The aim is to find the pressure at which Hg3S2Cl2 (I2_13) has a minimum direct gap of 2.01 eV, to within 0.01 eV. I use PBE in the unnamed code. Available settings: 0, 1, 2 and 4 GPa. Calculations at other settings are not possible.

I start at 0 GPa and obtain 1.95 eV. My first run used the setting at one end of the range, and its result came out too low. That leaves only settings on one side, so I ran 1 GPa next, which gives 1.98 eV.

The linear estimate from the last two runs is about 2.0 GPa. I run the closest setting, 2 GPa, and get 2.01 eV. The value is close enough to 2.01 eV, so I end the search after three runs.

Table of runs, in order of execution:

```
pressure (GPa)  minimum direct gap (eV)
0                                  1.95
1                                  1.98
2                                  2.01
```